Worked example: the biaxial strain in the (010) plane at which Fe2NiPt (Pmmm) reaches a given maximum atomic spin moment

The task is to find the biaxial strain in the (010) plane at which Fe2NiPt (Pmmm) has a maximum atomic spin moment of 2.780 μB, within 0.005 μB. Each trial is a PBEsol calculation in VASP. The settings at which a run can be made are 0, +1.5, +3 and +4.5 %, and none besides.

The first run, at 0 %, gives 2.670 μB. With the first run made at a limit of the range and its value too low, settings on only one side are left for consideration. +3 % is selected next. The result is 2.752 μB. A straight line through the last two runs reaches the target at about +4.0 %. The nearest available setting is +4.5 %, which gives 2.780 μB. That result is close enough to the target of 2.780 μB, and the search ends after three runs.